Finding the pressure that brings ScAl2Ga3N6 (P3m1) to a chosen volume per atom

To find where the volume per atom of ScAl2Ga3N6 (P3m1) comes to 11.841 Å³, within 0.030 Å³, we vary the pressure and calculate each setting with PET-OMat-S in UPET. We can compute the crystal only at 0, 2, 4 and 8 GPa.

A first calculation at 2 GPa yields 11.710 Å³.

The value so far is too low. Since pressure lowers the volume per atom, the next run moves to 0 GPa, which gives 11.848 Å³.

The value falls inside the tolerance around the target, which ends the search after two runs.